## How the biaxial strain in the (001) plane controls the mean nearest-neighbour distance of Ni2Ge (Pnma)

The target is a mean nearest-neighbour distance of 2.3792 Å for Ni2Ge (Pnma), with a tolerance of 0.0006 Å. The setting to be varied is the biaxial strain in the (001) plane. All runs use PBE in Quantum ESPRESSO. Only the settings -2.25, -1.5, -0.75 and 0 % can be computed. Values between them are not available.

At 0 %, the starting point, the value is 2.3912 Å. So far the result is too high. It is known that stretching a crystal usually moves its atoms apart. The search therefore moves to -0.75 %. The value there is 2.3847 Å. A straight line through the last two runs reaches the target at about -1.38 %. The nearest available setting is -1.5 %. It gives 2.3795 Å. This lies within the tolerance of the target, so the search ends.